The aim here is to find the strain along [100] under uniaxial stress for which SnPSe3 (P2_1/c) has a minimum direct gap of 1.36 eV, within 0.01 eV, using PBE calculations in GPAW. Runs are limited to -3, -2, -1 and 0 %, and no intermediate settings are available.

We begin at 0 %, which gives 1.43 eV. A value that is too high at the outermost setting leaves only one direction for the search. The next run therefore used −1 %, and the value obtained was 1.40 eV. Drawing a straight line through the two most recent points gives about −2.3 % for the target. The closest setting we can use is −2 %, and it yields 1.36 eV. With this, the target of 1.36 eV is met within the tolerance, and the search stops here.